Our goal is a crystal with a minimum optical phonon frequency of 18 cm⁻¹, within 4 cm⁻¹, among 11 crystals of space group P3m1. With PBEsol in VASP, we calculate one candidate at a time until we find one. The following table shows the volume per atom for each candidate, as obtained in earlier calculations.

| candidate | volume per atom (Å³) |
|---|---|
| Cu2AgRu | 13.4 |
| SiGe7 | 22.4 |
| TaVC | 12.2 |
| ZnSnAsP | 23.6 |
| AlIn2As3 | 26.4 |
| Al3InAs2P2 | 22.8 |
| MgSnN2 | 14.0 |
| InBAsP | 19.1 |
| MgCdHgTe3 | 34.1 |
| Zn3CdTe3Se | 28.0 |
| Cd5Hg3SeS7 | 25.5 |

Earlier results for crystals of space group P3m1 show that those with a larger volume per atom mostly have a lower minimum optical phonon frequency, and we use this to guide the choice of candidates.

1. The calculation for TaVC, our first candidate, yields 184 cm⁻¹.
2. Because the value is above the target, we look for a larger volume per atom and take MgCdHgTe3 (34.1 Å³). Its result is 21 cm⁻¹.

This is the crystal we wanted, found after two runs.